This search finds the pressure for which TaNbN2 (P2/m) reaches a lattice parameter c of 7.503 Å, with a tolerance of 0.004 Å. Runs use LDA in VASP. Calculations can be set up at 0, 3, 6 and 12 GPa and at no other settings.

A first calculation at 0 GPa yields 7.541 Å. Pressure usually shortens the lattice parameters. As the value is too high, 6 GPa is the next setting to try. It gives 7.503 Å. With this result inside the tolerance, the search ends. It took two runs.